**Debye temperature of crystals of space group I-42m: selection of a candidate**

This section searches 11 crystals of space group I-42m for a Debye temperature of 205.3 K, with a tolerance of 4.0 K. The Debye temperature of each candidate is computed in turn with SevenNet 0.13.0 at the SevenNet-0 level. The table lists the mean atomic mass of the candidates, which is already available.

```json
[
  {"candidate": "ZnAg2GeS4", "mean atomic mass (u)": 60},
  {"candidate": "TiZnCu2Se4", "mean atomic mass (u)": 70},
  {"candidate": "MgZn2CdO4", "mean atomic mass (u)": 41},
  {"candidate": "HfZnCu2S4", "mean atomic mass (u)": 62},
  {"candidate": "ZnCu2PbS4", "mean atomic mass (u)": 66},
  {"candidate": "Li2CdSnS4", "mean atomic mass (u)": 47},
  {"candidate": "Mg2GaAgS4", "mean atomic mass (u)": 44},
  {"candidate": "Ag2HgGeSe4", "mean atomic mass (u)": 101},
  {"candidate": "Zr3HfS8", "mean atomic mass (u)": 59},
  {"candidate": "Zn2GaAgS4", "mean atomic mass (u)": 55},
  {"candidate": "Al2GaInSb4", "mean atomic mass (u)": 91}
]
```

The choice was guided by earlier results for crystals of space group I-42m, in which a higher mean atomic mass mostly comes with a lower Debye temperature.

1. For the first candidate, Zr3HfS8, the result is 243.5 K.
2. The value exceeds the target. Next is TiZnCu2Se4, whose mean atomic mass is higher, at 70 u. The result is 201.4 K.

This crystal is therefore the one that was looked for.